The task is to find the biaxial strain in the (001) plane at which Fe3Co2Ni7 (Pmm2) has a volume per atom of 11.233 Å³, within 0.001 Å³. The runs use EAM in LAMMPS 22 Jul 2025. The set of possible settings is fixed. It consists of 0, +1.2, +2.4 and +3.6 %.

A first calculation at +3.6 % yields 11.236 Å³. Because stretching a crystal usually gives it more volume and the current value is too high, the next setting to try is +2.4 %. This yields 11.233 Å³. The result is close enough to the target 11.233 Å³. No further run is needed.